The question was at which biaxial strain in the (0001) plane MoTeS (P3m1) would have a volume per atom of 21.95 Å³, to within 0.07 Å³. Calculations with rVV10 in the unnamed code were used to answer it. Because runs were possible at -2, -1, 0, +1 and +2 % only, the search was restricted to this set of settings.

At 0 %, the first calculation gave 22.23 Å³. At this point the value was too high. From physics, stretching a crystal usually gives it more volume. Following this, -2 % was run next and gave 21.59 Å³. A straight line through the last two runs reached the target at about -0.9 %. The nearest available setting was -1 %, which gave 21.92 Å³. This result was close enough to the target of 21.95 Å³, and the search was stopped after three runs.